This part searches for a value of the share of Te replaced by Se that brings the volume per atom of Te (P3_221) to 24.33 Å³. Results within 0.20 Å³ count as a match. The method is PBE+D3(BJ), and the program is VASP 6.6.1. Results can be computed for 0, 16.7, 50, 91.7 and 100 %, but not for any other setting.

The first calculation is at 16.7 %. The result is 30.76 Å³. So far the value is too high. A single run cannot show the direction. The next run is at 0 %. It gives 32.04 Å³. The last change took the value further from the target. The next setting, 50 %, lies in the opposite direction. It gives 28.29 Å³. The last step was in the right direction. More of the same change is needed. The run at 91.7 % gives 24.99 Å³. The value moved toward the target, but it did not reach it. So I went further, to 100 %. The result is 24.43 Å³. The result matches 24.33 Å³ within the tolerance. So the search stops after five runs.